### Which of the crystals of three elements has the wanted effective hole mass

There are 11 crystals of three elements to choose from. We look for one with an effective hole mass of 0.20 mₑ, within 0.04 mₑ, calculating one candidate at a time with PBEsol+D3(BJ) in GPAW 26.7.0. The calculations start from structures relaxed with another method, r2SCAN. Earlier calculations give the band gap of every candidate. These values are collected in the following table.

| candidate | band gap (eV) |
|---|---|
| AlGa2P3 (Cm) | 1.413 |
| Zn5HgS6 (Pm) | 1.232 |
| ZnGe2O3 (C2/m) | 1.880 |
| B3AsP2 (Imm2) | 1.031 |
| Mg4BeSe5 (I-4) | 2.525 |
| Cs3HF2 (Immm) | 3.228 |
| K2SnAs2 (Ibam) | 0.815 |
| ZnCd3Se4 (Pm) | 0.531 |
| Si6GeC5 (P31m) | 1.414 |
| Al2SbAs (Pmn2_1) | 0.823 |
| BeCd4Se5 (I-4) | 0.894 |

Earlier results for crystals of three elements show that those with a larger band gap mostly have a larger effective hole mass. This trend guides the choice of the next candidate.

A first calculation for Mg4BeSe5 gives an effective hole mass of 0.44 mₑ. This is too high, so a crystal with a smaller band gap comes next. It is ZnGe2O3, with a band gap of 1.880 eV, and it gives 1.23 mₑ. For ZnGe2O3, the value moved the wrong way. So the band gap does not decide the matter alone. The search proceeds. The next candidate, ZnCd3Se4, has a smaller band gap of 0.531 eV, since the last result was too high. It gives 0.18 mₑ. The result falls within the tolerance around the target. This crystal is therefore the one looked for, found after three runs.